## Locating the pressure at which CrMo3CN3 (Pm) reaches a target lattice parameter b

At which pressure does the lattice parameter b of CrMo3CN3 (Pm) reach 2.837 Å, within 0.001 Å? This is answered with PET-MAD-S 1.6 calculations in UPET. The available settings are limited to 0, 1.5, 3 and 6 GPa.

The search begins at 0 GPa, with a result of 2.843 Å.
The result so far is too high, and pressure usually shortens the lattice parameters. This points to 1.5 GPa, which gives 2.837 Å.
This is within tolerance. The search ends.